## Biaxial strain in the (001) plane and the volume per atom of Cu3AsS4 (Pmn2_1)

PET-MAD-S 1.6 calculations in UPET locate the biaxial strain in the (001) plane that gives Cu3AsS4 (Pmn2_1) a volume per atom of 18.35 Å³, within 0.04 Å³. We can run calculations only at -1.6, -0.8, 0, +0.8 and +1.6 %.

Starting at 0 %, the result is 18.14 Å³. The current result is too low, and stretching a crystal usually gives it more volume. The search therefore tries +0.8 % next and obtains 18.35 Å³. This lies within the tolerance around the target of 18.35 Å³, so the search stops after two runs.